Among 13 crystals of the WC type, a crystal with a bulk modulus of 261.59 GPa, within 9.00 GPa, is sought. The candidates are calculated individually with SevenNet-0 in SevenNet. Previous calculations give the following formation energies for the candidates.

\begin{tabular}{lr}
\hline
candidate & formation energy (eV/atom) \\
\hline
CoW & 0.08 \\
WN & -0.21 \\
MoC & -0.08 \\
MoP & -0.64 \\
RhW & -0.22 \\
CuAg & 0.13 \\
CuIr & 0.10 \\
FePd & -0.06 \\
NiPd & 0.07 \\
CoCu & 0.14 \\
CuRh & 0.07 \\
CoRh & 0.08 \\
MoN & -0.42 \\
\hline
\end{tabular}

In earlier results for crystals of the WC type, the formation energy and the bulk modulus mostly move in opposite directions, so that a higher formation energy tends to accompany a lower bulk modulus. This informs the choice of candidate.

The first candidate is CuAg, with a bulk modulus of 101.25 GPa.

Since the value falls short of the target, the next candidate has a lower formation energy. This is RhW (-0.22 eV/atom), which yields 300.79 GPa.

The straight line through the two most recent results reaches the target near a formation energy of -0.15 eV/atom. WN, with -0.21 eV/atom, is the closest candidate left. Its result is 391.27 GPa.

The result for WN moved away from the target, contrary to the rule of thumb, so formation energy is not all that matters. The search continues. Since the value exceeds the target, the next candidate has a higher formation energy. This is CuIr (0.10 eV/atom), which yields 262.35 GPa.

This is the crystal that was sought, and the search ends here.